The task is to locate the biaxial strain in the (10-10) plane at which ScInS2 (P6_3/mmc) reaches a density of 4.321 g/cm³, with a tolerance of 0.006 g/cm³. Calculations were done with PBEsol in GPAW. Runs are available only at -1, -0.5, 0, +0.5 and +1 %.

Starting at 0 % yields 4.352 g/cm³. So far the value is too high, and stretching a crystal usually lowers its density. On that basis +0.5 % is next. Outcome: 4.322 g/cm³. Since this is within tolerance, the search ends after two runs.